Which of the 13 films with (110) faces has an ionisation energy of 4.76 eV, within 0.06 eV? To answer this, candidates were calculated one after another with PBE in PySCF.

For reference, the previously calculated band gap of each candidate is given in the table.

<table>
<tr><th>candidate</th><th>crystal structure</th><th>film</th><th>band gap (eV)</th></tr>
<tr><td>PbS(110)</td><td>rock salt</td><td>10.6 Å</td><td>0.00</td></tr>
<tr><td>InSb(110)</td><td>–</td><td>9 Å, Sb at the surface</td><td>0.74</td></tr>
<tr><td>CdSe(110)</td><td>–</td><td>9 Å, Se at the surface</td><td>1.42</td></tr>
<tr><td>GaN(110)</td><td>zinc blende</td><td>6.4 Å</td><td>1.51</td></tr>
<tr><td>PbSe(110)</td><td>rock salt</td><td>8.8 Å</td><td>1.12</td></tr>
<tr><td>CsAu(110)</td><td>CsCl type</td><td>15.5 Å</td><td>1.23</td></tr>
<tr><td>AlAs(110)</td><td>zinc blende</td><td>4.1 Å</td><td>1.98</td></tr>
<tr><td>In3SbAs2(110)</td><td>–</td><td>13 Å, Sb at the surface</td><td>0.26</td></tr>
<tr><td>InAs(110)</td><td>–</td><td>13 Å, As at the surface</td><td>0.49</td></tr>
<tr><td>Cd2TeSe(110)</td><td>–</td><td>9 Å, Te at the surface</td><td>1.31</td></tr>
<tr><td>Cd2SeS(110)</td><td>–</td><td>9 Å, S at the surface</td><td>1.39</td></tr>
<tr><td>In2SbAs(110)</td><td>–</td><td>9 Å, As at the surface</td><td>0.61</td></tr>
<tr><td>HfSiTe4(110)</td><td>Cmc2_1</td><td>11.4 Å</td><td>0.50</td></tr>
</table>

Earlier data for films with (110) faces suggest that the band gap and the ionisation energy vary together: where the band gap is larger, the ionisation energy is mostly higher as well. The choice of candidates followed this pattern. The search started with InSb(110), yielding 4.54 eV. With the result below the target, the search moved to PbSe(110), whose band gap is larger at 1.12 eV, and obtained 4.71 eV. As the value lies within the tolerance, this is the crystal sought, found after two runs.